Mean nearest-neighbour distance of VCu3S4 (P-43m) as a function of share of Cu replaced by Li

The task is to find the share of Cu replaced by Li at which VCu3S4 (P-43m) has a mean nearest-neighbour distance of 2.258 Å, within 0.002 Å. The runs use PBEsol in GPAW. The set of possible settings is fixed. It consists of 0, 33.3, 66.7 and 100 %.

The search begins at 100 %, with a result of 2.264 Å. A value that is too high at an end setting leaves one direction open. The search takes that direction. 33.3 % gives 2.245 Å. The last two runs define a straight line. It hits the target near 79 %. The run at 66.7 %, the nearest setting, gives 2.254 Å. The search ends without a match. The target 2.258 Å falls between the results for 66.7 % and 100 %, two neighbouring settings. Neither lies within the tolerance. 66.7 % comes closest, at 2.254 Å. Linear interpolation puts the target near 80 %.